Dependence of the band gap of BaZrN2 (P4/nmm) on the pressure

This section determines the pressure that brings the band gap of BaZrN2 (P4/nmm) to 0.82 eV, to within 0.01 eV, using PBEsol as implemented in VASP. Calculations are available only at the settings 0, 4, 8, 12 and 16 GPa.

The initial run is made at 12 GPa and gives 0.78 eV. A second point is needed, as the value is too low but one run cannot show which way to go. At 8 GPa, the result is 0.83 eV. This is close enough to the target of 0.82 eV, and the search stops. Interpolation between the runs suggests that 0.82 eV is reached precisely at about 8.80 GPa.